Search over share of Cl replaced by I for a chosen Poisson's ratio of KCl (rock salt)

At which share of Cl replaced by I does the Poisson's ratio of KCl (rock salt) come to 0.3067, within 0.0020? The search answers this with PET-OMAD-S calculations in UPET. Calculations are available only at 0, 25, 50, 75 and 100 %.

A first calculation at 25 % yields 0.2786. The target is higher than this. To learn which way to go, a second run is made at 75 %. It yields 0.2976.

The last two runs define a straight line. It meets the target at about 99 %. The next run is at 100 %, the nearest available setting, and gives 0.3072. This value is close enough to the target. The search is complete.